The question addressed here was at which pressure the mean nearest-neighbour distance of Al4GeC2 (R3m) would equal 2.09 Å to within 0.01 Å. It was answered with PBE calculations in VASP 6.6.1. The grid of settings comprised 0, 2, 4 and 8 GPa only.

At 4 GPa, the initial calculation yielded 2.11 Å.

The result was too high. It is known that pressure usually brings the atoms closer together. The search therefore moved to 8 GPa, and this run gave 2.09 Å.

The result met the target of 2.09 Å within the tolerance, so no further runs were made.